### Picking a crystal with a given minimum optical phonon frequency from crystals that contain zinc

We are looking for a crystal among 12 crystals that contain zinc with a minimum optical phonon frequency of 61 cm⁻¹, give or take 3 cm⁻¹. Each candidate is calculated in turn with SevenNet-l3i5+D3(BJ) in SevenNet.

The table below lists the mean nearest-neighbour distance for each candidate, as found in earlier calculations.

<table>
<tr><th>candidate</th><th>structure</th><th>mean nearest-neighbour distance (Å)</th></tr>
<tr><td>Zn3CdHg2S6</td><td>Cm</td><td>2.402</td></tr>
<tr><td>Mg3ZnSi2Sn2O12</td><td>P1</td><td>1.841</td></tr>
<tr><td>HfZn2GeO6</td><td>R3</td><td>1.949</td></tr>
<tr><td>Zn2PCl</td><td>P3m1</td><td>2.345</td></tr>
<tr><td>ZnCd3Te2Se2</td><td>P3m1</td><td>2.656</td></tr>
<tr><td>MgZn3CdO5</td><td>R3m</td><td>2.000</td></tr>
<tr><td>MgZn5O6</td><td>R3</td><td>1.982</td></tr>
<tr><td>ZnSnO2</td><td>P2_1/m</td><td>2.095</td></tr>
<tr><td>ZnSiN2</td><td>R3m</td><td>1.780</td></tr>
<tr><td>ZnSnSe2</td><td>R3m</td><td>2.554</td></tr>
<tr><td>HfZn2SnO6</td><td>R3</td><td>2.014</td></tr>
<tr><td>MgZnSe2</td><td>R3m</td><td>2.479</td></tr>
</table>

In earlier results for crystals that contain zinc, the crystals with a lower minimum optical phonon frequency were mostly the ones with a larger mean nearest-neighbour distance, so we use the mean nearest-neighbour distance to guide the search.

1. The first candidate, ZnSiN2, gives 166 cm⁻¹.
2. To bring the value down, we choose a crystal with a larger mean nearest-neighbour distance, namely ZnSnSe2 (2.554 Å). The result is 31 cm⁻¹.
3. Drawing a straight line through the last two points, the target should be near a mean nearest-neighbour distance of 2.382 Å. We take Zn3CdHg2S6 (2.402 Å), the nearest one left, and get 22 cm⁻¹.
4. The result for Zn3CdHg2S6 moved away from the target, against the rule of thumb, so the mean nearest-neighbour distance is not all that counts here. We carry on with the search. To bring the value up, we choose a crystal with a smaller mean nearest-neighbour distance, namely HfZn2SnO6 (2.014 Å). The result is 80 cm⁻¹.
5. From the last two results, a straight line suggests a mean nearest-neighbour distance of about 2.141 Å. Among the remaining crystals, ZnSnO2 with 2.095 Å is closest. It gives 60 cm⁻¹.

This is close enough to the target of 61 cm⁻¹, so the search ends with this crystal after five runs.